We want to know at which share of Ga replaced by In the band gap of AlGa4As4P (Imm2) comes to 0.517 eV, give or take 0.040 eV. The calculations were done with vdW-DF in SIESTA. The relaxation of the structures was done separately, with r2SCAN, before these calculations. I should say that runs are possible at 0, 25, 50, 75 and 100 % and at nothing in between.

I started at 75 %, which gave 0.379 eV. This is below the target, but a single run doesn't show which way to move. A second run at 25 % gave 0.678 eV. A straight line through the last two runs reaches the target at about 52 %. The nearest setting available is 50 %, which gave 0.527 eV. This result is close enough to 0.517 eV, so no further runs are needed. The search took three runs in total.